Share of Sb replaced by Bi required for a given lattice parameter b of Sb2S3 (single layer)

This section determines the share of Sb replaced by Bi required for Sb2S3 (single layer) to reach a lattice parameter b of 11.2934 Å within 0.0400 Å. All runs were performed in UPET at the PET-MAD-S 1.6 level. Of all conceivable settings, runs are possible only at 0, 25, 50, 75 and 100 %.

The first setting tested was 50 %, giving 10.8569 Å. A value below the target was obtained, and one run alone gives no direction, so 100 % was tried next, with the result 10.5016 Å. Since the result departed further from the target, the search was continued on the other side at 25 %, where 10.9153 Å was obtained. This moved towards the target without reaching it. Continuing in the same direction, 0 % gave 11.2920 Å. This lies within the tolerance, and the search was completed.

A complete list of the runs, in the order in which they were performed, is given in the table below.

| share replaced (%) | b (Å) |
|---|---|
| 50 | 10.8569 |
| 100 | 10.5016 |
| 25 | 10.9153 |
| 0 | 11.2920 |